Finding the biaxial strain in the (001) plane that gives Y4Sc2GaInN8 (Cm) the wanted mean nearest-neighbour distance

We looked for the biaxial strain in the (001) plane at which the mean nearest-neighbour distance of Y4Sc2GaInN8 (Cm) comes to 2.257 Å, give or take 0.002 Å. All runs were done with PBEsol in VASP 6.6.1. Runs exist for -3.6, -2.4, -1.2 and 0 % and for no other settings.

At 0 %, the first result is 2.267 Å. The value so far is too high. Since stretching a crystal usually moves its atoms apart, the next setting to try is -2.4 %, which gives 2.245 Å. Going by a straight line through the last two runs, the target should be at about -1.1 %. Running at the nearest setting, -1.2 %, gives 2.258 Å. That counts as a match for the target, and the search ends here after three runs.